The biaxial strain in the (0001) plane that brings KLiTa2O6 (R3) to a chosen minimum direct gap

The minimum direct gap of KLiTa2O6 (R3) should come to 2.486 eV, within 0.020 eV. The question is which biaxial strain in the (0001) plane achieves this, and LDA calculations in GPAW settle it. The atomic positions and cells come from an earlier relaxation with PBEsol. The calculations could be run only at -1.5, -0.75, 0, +0.75 and +1.5 %.

The first run, at 0 %, gives 2.776 eV. The result lies above the target. A second run, at −1.5 %, is needed to find the direction. It yields 2.901 eV. Wrong direction, then. The search switches to the other side, at +1.5 %, which yields 2.493 eV. This result is close enough to the target of 2.486 eV. The search is over after three runs.